Which of 11 films with (111) faces that contain cobalt has a density of states near the Fermi level of 1.25 states/eV per atom, within 0.05 states/eV per atom? To find out, the density of states near the Fermi level is calculated with PBE in GPAW, one candidate at a time.

Earlier calculations already provide the mean nearest-neighbour distance of each candidate, listed in the table below.

```
candidate       crystal structure                     film  mean nearest-neighbour distance (Å)
Co3Ru2(111)                     –  10 Å, Ru at the surface                               2.4427
CoRh(111)                       –   8 Å, Rh at the surface                               2.4949
TaCo3(111)             Cu3Au type                    4.2 Å                               2.4499
Co3Cu2Si4(111)                  –   9 Å, Cu at the surface                               2.2827
CoNi(111)                       –   8 Å, Ni at the surface                               2.4686
Co(111)                       fcc                    6.1 Å                               2.4660
Co2WSi3(111)                    –   12 Å, W at the surface                               2.3182
Ti2Co3Si4(111)                  –   9 Å, Ti at the surface                               2.3110
Co3Cu2(111)                     –  10 Å, Cu at the surface                               2.4427
Co2CuSi3(111)                   –  12 Å, Cu at the surface                               2.2973
CoRu(111)                       –   8 Å, Ru at the surface                               2.4949
```

Earlier results for films with (111) faces that contain cobalt offer a useful guide: among them, a larger mean nearest-neighbour distance mostly goes with a higher density of states near the Fermi level. That pattern shapes the choice of which candidate to try. First in line is CoRh(111), with a calculated density of states near the Fermi level of 1.43 states/eV per atom. The value lies above the target. A smaller mean nearest-neighbour distance is needed, and Co(111), with 2.4660 Å, gives 1.28 states/eV per atom. This result is close enough to the target of 1.25 states/eV per atom, which makes this crystal the one sought.